At which strain along [110] under uniaxial stress does the uniaxial stress of Ni3Cu (I4/mmm) come to 2.6 GPa, to within 0.6 GPa? This is answered here by SevenNet-l3i5 calculations using SevenNet. No settings other than -3, -1.5, +1.5 and +3 % are available for runs.

Starting at +3 %, the calculation yields 5.1 GPa. The current value being too high, the next setting is taken on the side indicated by the fact that more stretching needs more tensile stress. At +1.5 %, 2.8 GPa is found. Agreement with the target within the tolerance is reached, and the search is closed, two runs having been made.